Searching among yttrium-doped crystals for a chosen change in volume per atom

One at a time, 8 yttrium-doped crystals are examined with PET-MAD-S 1.6 in UPET to find a crystal whose change in volume per atom comes to -0.97 %, within 0.10 %. The following table gives the distance to the site's neighbours for every candidate, taken from earlier calculations.

| candidate | crystal structure | defect | mean distance to neighbours (Å) |
|---|---|---|---|
| TiSnPb2O6 | P4mm | Y-doped, cell of 40 atoms | 2.22 |
| SrCu4As2 | R-3m | Y-doped, cell of 28 atoms | 3.23 |
| LaIn3 | Cu3Au type | Y-doped, cell of 32 atoms | 3.30 |
| BaSrIn2O5 | Cc | Y-doped, cell of 36 atoms | 2.54 |
| Au | fcc | Y-doped, cell of 27 atoms | 2.96 |
| LiLaSb2 | P4/nmm | Y-doped, cell of 32 atoms | 3.42 |
| ScInCu | P6_3/mmc | Y-doped, cell of 36 atoms | 3.16 |
| ScIr2 | cubic Laves | Y-doped, cell of 24 atoms | 3.14 |

Previous results for yttrium-doped crystals reveal that the distance to the site's neighbours and the change in volume per atom tend to move in opposite directions, those with a larger distance to the site's neighbours mostly having a smaller change in volume per atom. This helps to narrow the search.

The first candidate is Y-doped Au, whose change in volume per atom comes out as 1.51 %. The result exceeds the target, and the search turns to a larger distance to the site's neighbours. The choice is Y-doped LiLaSb2, at 3.42 Å, which yields -1.02 %. This crystal is therefore the one sought, and the search ends here.